### Finding the shear strain between [100] and [010] that gives Sc3InN4 (Pmmm) a chosen band gap

This section finds the shear strain between [100] and [010] at which Sc3InN4 (Pmmm) has a band gap of 0.709 eV, within 0.007 eV. The runs use PBE in VASP 6.6.1. The available runs are limited to 0, +1.5, +3 and +4.5 %.

A first run is made at 0 %. The result is 0.728 eV.

Too high a result at the end of the range leaves only one direction open. The first run gave such a result. The next run therefore uses +1.5 %. It yields 0.691 eV. Between 0 % and +1.5 % there is no further setting. The target of 0.709 eV falls between their results, but neither lies within the tolerance. So the search stops here. The closer one is +1.5 %, giving 0.691 eV. A linear estimate places the target at about +0.8 %.